## Finding the shear strain between [001] and [100] at which WMoN2 (Pmm2) reaches a target Fermi velocity

At which shear strain between [001] and [100] does the Fermi velocity of WMoN2 (Pmm2) reach 5.35 ×10⁵ m/s, within 0.01 ×10⁵ m/s? This question is answered by calculations with PBEsol in SIESTA 5.4.2. Each run must use one of the following settings: 0, +1.5, +3 and +4.5 %.

At 0 %, the calculation yields 5.41 ×10⁵ m/s. An initial value above the target, obtained at the limit of the range, left settings on only one side to try. Next was +1.5 %: 5.39 ×10⁵ m/s. The last two runs suggest, by a linear estimate, a setting of about +4.5 %. The closest one available is +4.5 %, and it yields 5.28 ×10⁵ m/s. A linear estimate from the last two runs places the target near +2.6 %. We therefore run at +3 %, the closest setting available, and obtain 5.35 ×10⁵ m/s. The result falls within the tolerance, and the search stops after four runs.